**Matching a wanted density of states near the Fermi level within films with (100) faces that contain cadmium**

The task: find, among 9 films with (100) faces that contain cadmium, a crystal whose density of states near the Fermi level is 1.553 states/eV per atom within 0.030 states/eV per atom. We run PBEsol in Quantum ESPRESSO, one candidate at a time. For each candidate, the mean nearest-neighbour distance is already known from earlier calculations, as listed here.

| candidate | crystal structure | film | mean nearest-neighbour distance (Å) |
|---|---|---|---|
| Cd5Se4S(100) | Immm | 5.9 Å | 2.73 |
| CdAg3(100) | Pnnm | 5.0 Å | 2.84 |
| CdGeTe2(100) | – | 12 Å, Cd at the surface | 2.88 |
| TiCd(100) | P4/nmm | 5.7 Å | 2.74 |
| Cd(100) | I4/mmm | 13.4 Å | 2.90 |
| Cd2TeSe(100) | P4/nmm | 6.3 Å | 2.72 |
| CdCoAs(100) | P4/nmm | 6.0 Å | 2.46 |
| MgSc2V2Cd(100) | Cmmm | 3.8 Å | 2.48 |
| Cd3Os4Si3(100) | C2/m | 21.0 Å | 2.51 |

For films with (100) faces that contain cadmium, earlier results point to a pattern: when the mean nearest-neighbour distance is larger, the density of states near the Fermi level is mostly lower. We choose candidates with that in mind.

1. The first candidate is CdAg3(100), and its density of states near the Fermi level comes out as 0.384 states/eV per atom.
2. That is too low, so the next pick has a smaller mean nearest-neighbour distance: MgSc2V2Cd(100), at 2.48 Å. It gives 1.533 states/eV per atom.

That matches the target 1.553 states/eV per atom within the tolerance, so this is the crystal we wanted.